# Control of the lattice parameter a of MgO (rock salt) by share of O replaced by S

We determine, with PET-OMat-S in UPET 0.3.1, the share of O replaced by S at which MgO (rock salt) attains a lattice parameter a of 4.45 Å to within 0.06 Å. The accessible settings are restricted to 0, 25, 50 and 100 %.

A first calculation at 100 % yields 5.23 Å. An end setting was tried first, and its result exceeded the target. Settings on one side are left, so 50 % is run next, yielding 4.83 Å. The linear estimate is about 3 %. Its nearest available setting, 0 %, returns 4.26 Å. Linear estimation puts the target at about 17 %. The nearest setting available is 25 %, giving 4.58 Å. The neighbouring settings 0 % and 25 % bracket the target of 4.45 Å, but neither result is within tolerance. The closest is 25 %, with 4.58 Å. Linear interpolation between the two reaches the target at about 15 %.